Finding the pressure that gives MoSi2 (I4/mmm) a target lattice parameter c

At what pressure does MoSi2 (I4/mmm) reach a lattice parameter c of 7.837 Å, within 0.003 Å? I worked it out with SevenNet-l3i5 calculations in SevenNet. Keep in mind that I can only compute at 0, 1.5, 3 and 6 GPa.

My first run was at 0 GPa, which gives 7.873 Å. The current value is too high. I went to 3 GPa because pressure usually shortens the lattice parameters, and that run returned 7.838 Å. That falls inside the tolerance, and the search took two runs in total.